Using PBEsol in the unnamed code, we searched for the pressure at which the band gap of TaO2F (P4_2/mmc) equalled 2.23 eV within 0.01 eV. The available settings were -1, 0, 0.7, 1.5, 3, 5, 7.5 and 10 GPa, and no calculations were made between or beyond them.

The search started with a run at 0 GPa, which gave 2.11 eV. The value was too low. Since one run could not tell us the direction, we tried −1 GPa next and obtained 2.09 eV. According to a straight line through the two latest points, the target lay near 6.00 GPa. A run at 5 GPa, as close to this as possible, gave 2.17 eV. The linear estimate from the last two runs was about 9.50 GPa. The closest setting available was 10 GPa, and it gave 2.23 eV. The result was close enough to 2.23 eV, within the tolerance, and the search stopped here.